Screening crystals that contain cadmium for a given density

Calculations with PBE in SIESTA 5.4.2 search 13 crystals that contain cadmium for a density of 7.370 g/cm³, within 0.200 g/cm³. One candidate is calculated at a time. For all candidates, the mean atomic mass is known in advance. The values are as follows.

```
candidate             mean atomic mass (u)
Li2Cd4NiPt (R-3m)                       90
Mg3CdHg2Te6 (Pm)                       113
CdHg4Te5 (I-4m2)                       155
Cd2Hg3Te4Se (Imm2)                     142
CdAg2Au (P3m1)                         131
LiCdP (half-Heusler)                    50
MgZn2CdO4 (Pm)                          41
Cd4HgS5 (I-4m2)                         81
Cd5SeS4 (Imm2)                          77
ZnCdHg2Te4 (I-42m)                     136
Zn4CdSe4S (R3m)                         72
Li2CdGe (Heusler)                       50
Zn2Cd2SeS3 (Pmm2)                       66
```

In crystals that contain cadmium, the mean atomic mass and the density mostly rise together, as earlier results show. Those with a higher mean atomic mass thus tend to have a higher density. This guided the search.

Cd4HgS5 is calculated first. Its density comes out as 5.098 g/cm³. This falls short of the target. Mg3CdHg2Te6 is chosen next, since its mean atomic mass of 113 u is higher. The result is 5.330 g/cm³. This lies below the target. A higher mean atomic mass is needed. CdHg4Te5 has 155 u and gives 7.239 g/cm³. This is the crystal that was looked for. No further crystals were checked.